To answer at which pressure the lattice parameter b of PtIr5W6 (Pmm2) reaches 13.442 Å within 0.006 Å, runs with PW91 in VASP 6.6.1 are carried out. Only the settings 0, 2.5, 5 and 10 GPa were available for the runs.

With 0 GPa as the first setting, the result is 13.500 Å. It is known that pressure usually shortens the lattice parameters. With the present value too high, the next run therefore uses 2.5 GPa, which yields 13.469 Å.

The last two runs, joined by a straight line, place the target at about 4.7 GPa. At 5 GPa, the nearest setting to that, the result is 13.439 Å. Reaching 13.439 Å at 5 GPa, the run meets the target of 13.442 Å. The search took three runs.